Search over biaxial strain in the (001) plane for a target density of TiTaSn2O6 (Pmm2)

Target: density of TiTaSn2O6 (Pmm2) equal to 7.122 g/cm³ (tolerance 0.020 g/cm³). Varied: biaxial strain in the (001) plane. Method: PBEsol, VASP. Runs exist for -1, 0, +1 and +2 % only. Other settings are not covered.

The first run, at 0 %, gives 7.324 g/cm³. Value so far: too high. Physically, stretching a crystal usually lowers its density. The search therefore moves to +1 %, with the result 7.221 g/cm³. Fitting a straight line to the last two results puts the target near +2.0 %. The run at +2 %, the closest available setting, gives 7.118 g/cm³. The result matches 7.122 g/cm³ within the tolerance. The search ends after three runs.

Each run is given below, in the sequence in which it was carried out.

\begin{tabular}{lr}
\hline
strain (\%) & density (g/cm³) \\
\hline
0 & 7.324 \\
1 & 7.221 \\
2 & 7.118 \\
\hline
\end{tabular}